The aim here is to find the thickness of a film with (110) faces at which CdTe (zinc blende) has a minimum direct gap of 1.389 eV, to within 0.010 eV. The runs were done with LDA in VASP. Bear in mind that we can only look at 6.8, 9.1, 11.3 and 13.6 Å, since those are the settings for which runs can be done here.

At 11.3 Å, the starting point, the result is 1.258 eV. Too low so far, and one point is not enough to choose a direction. The second run, at 13.6 Å, gives 1.176 eV. That step took the value the wrong way. A run on the other side, at 6.8 Å, yields 1.456 eV. The target lies between the results at 6.8 Å and 11.3 Å, so the next run is at 9.1 Å, between the two. It gives 1.392 eV. This is within the tolerance of the target, so the search stops here after four runs.

Each run discussed above appears in the table below, in the order it was performed.

| thickness (Å) | minimum direct gap (eV) |
|---|---|
| 11.3 | 1.258 |
| 13.6 | 1.176 |
| 6.8 | 1.456 |
| 9.1 | 1.392 |